Calculations with PBEsol in Quantum ESPRESSO 7.5 were used to determine at which thickness of a film with (100) faces the density of states near the Fermi level of NiSi (Pnma) comes to 0.407 states/eV per atom, within 0.009 states/eV per atom. Runs are available at 7.7, 10.2, 12.8 and 15.3 Å and at no other settings, which means the setting in question can only be one of these.

At 7.7 Å, the first value obtained is 0.578 states/eV per atom. With the first run placed at an extreme setting and its result too high, the remaining choices all lay on one side of it. The search therefore continued with 10.2 Å, and the result there was 0.432 states/eV per atom. Since the step was in the right direction yet too small, the next setting, 12.8 Å, lies further on. It gives 0.427 states/eV per atom. Continuing in the same direction, the next run at 15.3 Å gives 0.402 states/eV per atom. This lies within the tolerance, so the search ends here after four runs.